We sought, among 10 crystals that contain tantalum, a crystal with a band gap of 4.9 eV, within 0.2 eV. The band gap was calculated for one candidate at a time with G0W0@PBEsol in VASP 6.6.1. The crystal structures had previously been relaxed with PBEsol. The table below lists the candidates together with their mean atomic mass, which is known in advance.

| candidate | structure | mean atomic mass (u) |
|---|---|---|
| LaTaN2O | Fmmm | 73 |
| Y2TaNbO8 | P1 | 48 |
| Li4YTaO6 | C2 | 33 |
| Ta2ZnO6 | C2/m | 58 |
| TaCu3S4 | P-43m | 62 |
| TaMo | CsCl type | 138 |
| LaTaSi2O8 | I-4m2 | 42 |
| TaAlO4 | I-4m2 | 45 |
| Sc2TaNbO8 | P2 | 41 |
| NaLiTa2O6 | R3 | 49 |

The choice of the next candidate draws on earlier results for crystals that contain tantalum, in which a higher mean atomic mass was mostly accompanied by a smaller band gap.

The first candidate is TaCu3S4, for which the band gap comes out at 2.8 eV. Being below the target, this result points to a lower mean atomic mass. Sc2TaNbO8, with 41 u, was therefore calculated next and gives 5.5 eV. A linear estimate from the two most recent results places the target near a mean atomic mass of 46 u. The nearest remaining candidate is TaAlO4, with 45 u, which yields 4.1 eV. The value lies below the target. The next candidate, LaTaSi2O8, has a lower mean atomic mass of 42 u and yields 4.9 eV. This crystal meets the requirement, and no further candidates were examined.